# Searching crystals of three elements for a target net spin moment per atom

We search among 12 crystals of three elements for one with a net spin moment per atom of 0.21 μB within 0.04 μB, computing one candidate at a time with r2SCAN in the unnamed code. Before these calculations, we relax the crystal structures with PBE. The following table gives the density of states near the Fermi level of the candidates, as obtained in earlier calculations.

```
candidate         DOS within 0.2 eV of the Fermi level (states/eV per atom)
Nd2CuO4 (I4/mmm)                                                        1.3
MgCuO2 (Pmn2_1)                                                         0.5
Fe8CN (Fm-3m)                                                           0.6
Mg3Cu2O5 (Immm)                                                         0.5
Ru4SiGe (P-6m2)                                                         0.9
Mg4CuO5 (R-3m)                                                          0.4
Al2CoIr (P4/mmm)                                                        0.2
Al2FeB6 (R-3m)                                                          0.2
Cd3CuO4 (C2/m)                                                          0.1
MnAl2Ni (P4/mmm)                                                        0.5
CoNi2Ru (C2/m)                                                          1.1
MnAl2Ag (P4/mmm)                                                        0.4
```

Earlier results indicate that, among crystals of three elements, the net spin moment per atom is mostly larger when the density of states near the Fermi level is higher. We let this guide the search.

The first candidate is Fe8CN, and its net spin moment per atom comes out as 2.16 μB. The result lies above the target. We move to a lower density of states near the Fermi level and choose Cd3CuO4 (0.1 states/eV per atom), which yields 0.13 μB. This is too low, so we take a crystal with a higher density of states near the Fermi level next: Al2CoIr, whose density of states near the Fermi level is 0.2 states/eV per atom. It gives 0.10 μB. Against the rule of thumb, Al2CoIr takes us further from the target, so the density of states near the Fermi level alone does not decide. The search goes on. To raise the result, we pick Mg4CuO5, whose density of states near the Fermi level is higher at 0.4 states/eV per atom. The calculation gives 0.10 μB. Since the result is too low, we go to a higher density of states near the Fermi level: MgCuO2, at 0.5 states/eV per atom, gives 0.25 μB. This crystal matches the target of 0.21 μB, and the search stops after five runs.